Goal: a maximum zone-centre phonon frequency without LO shift of 904.62 cm⁻¹ for SrGeO3 (R32), within 3.00 cm⁻¹, by choosing the pressure. Method: rigid-ion Morse, run in LAMMPS. Only the settings 0, 5, 10, 15 and 20 GPa are open to us.

The starting point is 0 GPa. There the value is 886.02 cm⁻¹. The first run used an extreme setting. Its value is too low. Only settings on one side remain. The next run uses 5 GPa. It gives 902.67 cm⁻¹. This falls within the tolerance. No further runs are needed.